The question here is which strain along [010] under uniaxial stress gives AlIn3N4 (C2/m) a density of 7.44 g/cm³, within 0.01 g/cm³. We calculate the density with PBE, using GPAW. Only the settings -1, 0, +1 and +2 % are open to us for calculations.

The search starts at 0 %, where the result is 7.48 g/cm³. So far the result is too high. We know that stretching a crystal usually lowers its density. This points to +2 %, which yields 7.39 g/cm³. Drawing a straight line through the last two results, we place the target at about +0.9 %. At +1 %, the nearest setting we can use, the result is 7.44 g/cm³. This meets the target of 7.44 g/cm³ within the tolerance, and the search finishes after three runs.